We want the share of Sn replaced by Pb at which the volume per atom of Sn3O4 (P2_1/c) reaches 16.855 Å³, within 0.100 Å³, and we find it with rev-vdW-DF2 calculations in VASP 6.6.1. We can only run calculations at 0, 16.7, 66.7, 83.3 and 100 %, so those are the settings we have to work with.

We start at 66.7 % and get 18.154 Å³. We need a lower value but can't tell the direction from one run, so we check 83.3 %. It gives 18.187 Å³. That moves the value the wrong way, so we try 0 % on the opposite side and get 16.791 Å³. This one lands close enough to 16.855 Å³, inside the tolerance, and the search ends. We can interpolate between the runs to find where exactly 16.855 Å³ falls: at about 3.1 %.